Crystals of space group Im-3m: a search on volume per atom

This page tracks a search among 11 crystals of space group Im-3m. The goal is a volume per atom of 17.906 Å³, give or take 0.500 Å³. Candidates are calculated one by one with MACE-MPA-0 in MACE 0.3.16. The table below gives the known mean atomic mass of each candidate.

| candidate | mean atomic mass (u) |
|---|---|
| Nb7W | 104 |
| Hf4Co7Ge6 | 92 |
| Ti12Al3InN4 | 41 |
| NiCu7 | 63 |
| Mn3Fe5 | 56 |
| Ti4Co7Ge6 | 61 |
| AgTe3 | 123 |
| Zr4Co7Ge6 | 71 |
| TaW7 | 183 |
| Ca3Ag8 | 89 |
| In7Pd3 | 112 |

In earlier results for crystals of space group Im-3m, candidates whose mean atomic mass is higher mostly have a volume per atom that is larger. We rely on this when choosing.

For NiCu7, the first candidate, we get 11.914 Å³. The result is below the target. The next candidate should have a higher mean atomic mass. We take Nb7W, whose mean atomic mass is 104 u, and get 17.909 Å³. This crystal matches the target within the tolerance. The search is done.